# Finding the pressure that gives AlCu2Ag (R-3m) a target mean nearest-neighbour distance

At what pressure does the mean nearest-neighbour distance of AlCu2Ag (R-3m) reach 2.5285 Å, within 0.0040 Å? We answer this with PBE calculations in Quantum ESPRESSO 7.5. The settings open to us are limited to 0, 4, 8 and 16 GPa.

At 0 GPa the result is 2.5532 Å.

So far the result is too high, and pressure usually brings the atoms closer together. That points to 4 GPa, which gives 2.5302 Å.

That meets the tolerance, and the search finishes after two runs.